Among 11 crystals of space group Imm2, we want one whose volume per atom comes to 12.2 Å³, within 0.7 Å³. The calculations use r2SCAN in the unnamed plane-wave code, one candidate at a time.

We already have the mean atomic mass for all candidates, as listed here:

```
candidate	mean atomic mass (u)
WMoN2	77
ScGa2N3	38
HfNbSnO6	54
Cs3Rb2Ca2As3	87
Ta2AsP	117
Ga5As4P	68
W4SiGe5	113
Cu2SnO3	49
Al2Ga2InAs5	68
ScGeBiTe2S2	92
TiTaSiC3	49
```

Earlier results tell us something useful about crystals of space group Imm2: when the mean atomic mass is higher, the volume per atom is mostly larger as well. This guides which candidate we pick.

We begin with Al2Ga2InAs5, and the result is 23.9 Å³.

Since the result is too high, the next candidate should have a lower mean atomic mass. We take ScGa2N3 (38 u) and get 12.4 Å³.

This is the one we were after, with the target of 12.2 Å³ met, and the search ends after two runs.